The aim of this experiment is to find the biaxial strain in the (001) plane at which GaFe2P (P2_1) has a volume per atom of 11.95 Å³, with a tolerance of 0.03 Å³. The runs use PET-OMat-S in UPET 0.3.1. Within this protocol, a run can be made at each of 0, +1.5, +3 and +4.5 %, and at no setting outside this list.

At 0 %, the starting point, the calculation gives 11.77 Å³.

So far the result is too low. It is known that stretching a crystal usually gives it more volume. The search therefore continues with +3 %, and the calculation returns 12.16 Å³.

A straight line through the last two runs reaches the target at about +1.4 %. The nearest available setting is +1.5 %, which gives 11.96 Å³.

The deviation from the target is now within the tolerance. The search therefore ends after three runs.